**Mg2SiGeO6 (Cc): biaxial strain in the (010) plane required for a target in-plane stress**

Calculations with SevenNet-0 in SevenNet determine at which biaxial strain in the (010) plane the in-plane stress of Mg2SiGeO6 (Cc) reaches 2.2 GPa within 0.5 GPa. Runs exist for -2.4, -1.2, +1.2 and +2.4 % and for no other setting.

We start at -1.2 %, which gives -2.5 GPa.
As more stretching needs more tensile stress and the result so far is too low, the search moves to +2.4 %, giving 4.6 GPa.
From a straight line through the last two results, the target lies at about +1.2 %. We run at +1.2 %, the nearest setting available, and obtain 2.4 GPa.
The target is met at +1.2 %, with 2.4 GPa, after three runs.